**Screening crystals of space group Imm2 for a given formation energy**

Problem: which of 10 crystals of space group Imm2 has a formation energy of -0.219 eV/atom within 0.030 eV/atom? The formation energy is calculated one candidate at a time with r2SCAN in GPAW.

The volume per atom of each candidate is known from earlier calculations and is listed below.

```
candidate    volume per atom (Å³)
Al2InAs2N                   19.68
GeSn                        28.73
Zn2CdHg2S5                  23.08
Hf2Al3C2N3                  10.36
TiV2W3N6                     9.53
AlGa2As3                    22.92
Ga3In2Sb5                   31.06
Al2BAsP2                    18.13
In3BiTe4Se2                 29.33
Hf2SeS                      18.29
```

Earlier results for crystals of space group Imm2 show that those with a larger volume per atom mostly have a higher formation energy. This guides the choice of the next candidate.

Calculation begins with Hf2SeS, which gives -1.505 eV/atom. The result falls short of the target. The next candidate has a larger volume per atom: Ga3In2Sb5 (31.06 Å³), giving -0.236 eV/atom. The tolerance is met, and this crystal is the one looked for. The search took two runs.